We look for a crystal with a maximum atomic spin moment of 0.465 μB, allowing 0.100 μB. There are 13 candidates, all crystals of space group Amm2. The calculations use PBEsol in VASP, one candidate at a time. The structures come from an earlier relaxation with PBE.

We already have the density of states near the Fermi level of each candidate from earlier calculations. They are listed below.

```json
[
  {"candidate": "FePdB2", "DOS within 0.2 eV of the Fermi level (states/eV per atom)": 0.410},
  {"candidate": "MgMnSn2H6", "DOS within 0.2 eV of the Fermi level (states/eV per atom)": 0.259},
  {"candidate": "Fe4CoNi", "DOS within 0.2 eV of the Fermi level (states/eV per atom)": 0.955},
  {"candidate": "Al3CoCuRu", "DOS within 0.2 eV of the Fermi level (states/eV per atom)": 0.452},
  {"candidate": "MnFeCoPd", "DOS within 0.2 eV of the Fermi level (states/eV per atom)": 0.905},
  {"candidate": "Co2Cu3AgSn2", "DOS within 0.2 eV of the Fermi level (states/eV per atom)": 0.717},
  {"candidate": "Co9Cu", "DOS within 0.2 eV of the Fermi level (states/eV per atom)": 0.808},
  {"candidate": "Zr2VRu3Si3", "DOS within 0.2 eV of the Fermi level (states/eV per atom)": 0.663},
  {"candidate": "TiAl2CoPt2", "DOS within 0.2 eV of the Fermi level (states/eV per atom)": 0.760},
  {"candidate": "MnFeCoPt", "DOS within 0.2 eV of the Fermi level (states/eV per atom)": 0.815},
  {"candidate": "Co3PtSi2Ge2", "DOS within 0.2 eV of the Fermi level (states/eV per atom)": 0.651},
  {"candidate": "MnFeCoNi", "DOS within 0.2 eV of the Fermi level (states/eV per atom)": 0.954},
  {"candidate": "Fe3CoNiPt", "DOS within 0.2 eV of the Fermi level (states/eV per atom)": 0.918}
]
```

The rule for crystals of space group Amm2 is simple. A higher density of states near the Fermi level mostly comes with a larger maximum atomic spin moment. So density of states near the Fermi level guides the search. The first candidate is Fe4CoNi. Its maximum atomic spin moment comes out as 2.711 μB. The value is too high. A lower density of states near the Fermi level should help, so we try Co3PtSi2Ge2 (0.651 states/eV per atom). It gives 0.492 μB. This crystal fits. The search stops here.